Using VASP 6.6.1 and PBEsol, a series of runs was performed on La3YO6 (Pm) to locate the biaxial strain in the (001) plane at which its band gap equals 3.51 eV within 0.01 eV. The setting may take the values -3, -2, -1 and 0 % and no others.

A first calculation at -1 % gives a value of 3.69 eV. A second run at -2 % is needed to find the direction, since the value so far is too high. It returns 3.60 eV.

Fitting a straight line to the two most recent points suggests about -3.0 %. The closest setting that can be used is -3 %, where the result is 3.51 eV. This value meets the target within the tolerance, and the search is therefore complete.